Out of 9 crystals that contain phosphorus, the goal is one with a refractive index of 3.2, within 0.1. Candidates are calculated one after another with LDA in VASP. The band gap of every candidate is available from previous calculations, listed below.

| candidate | structure | band gap (eV) |
|---|---|---|
| BPO4 | P3_121 | 7.2 |
| Al3As2P | I-4m2 | 1.3 |
| AlP | zinc blende | 1.4 |
| Al3AsP2 | I-4m2 | 1.3 |
| MgBe2P2 | P-3m1 | 0.5 |
| Al4GaP5 | Imm2 | 1.4 |
| Sr3P2O8 | R-3m | 5.7 |
| Al4AsP3 | Pmm2 | 1.2 |
| MgVPO6 | Cm | 2.1 |

A rule of thumb from earlier work on crystals that contain phosphorus: where the band gap is larger, the refractive index is mostly lower. This guides the choice here.

For Sr3P2O8, the first one tried, the refractive index is 1.8.

To bring the value up, the next candidate needs a smaller band gap. That is MgBe2P2, with 0.5 eV, which gives 3.1.

MgBe2P2 meets the target with 3.1, after two runs.